We search for the share of I replaced by Cl that brings the lattice parameter a of Zn2PI (single layer) to 3.926 Å ± 0.005 Å, using PBEsol in VASP. The accessible settings are limited to 0, 33.3, 66.7 and 100 %.

The first run, at 33.3 %, gives 3.983 Å.

The result is above the target. A run at 100 % shows which way to move, giving 3.925 Å.

The tolerance is met, and the search concludes.